### Finding the pressure that gives VCl3 (R-3) a chosen density of states near the Fermi level

For VCl3 (R-3), we look for the pressure at which the density of states near the Fermi level equals 0.85 states/eV per atom within 0.01 states/eV per atom. Each run uses PBE+D3(BJ) in GPAW 26.7.0. The setting must come from the list 0, 2, 4 and 6 GPa, as these are the only values at which a run is possible.

A first calculation at 0 GPa returns 0.94 states/eV per atom. An extreme setting starts the search, and its result exceeds the target. This leaves candidates on one side only. Among them, 4 GPa comes next and gives 0.79 states/eV per atom.

A straight line through the last two runs reaches the target at about 2.4 GPa. The nearest available setting is 2 GPa, and it gives 0.85 states/eV per atom. The value falls within the tolerance, which concludes the search.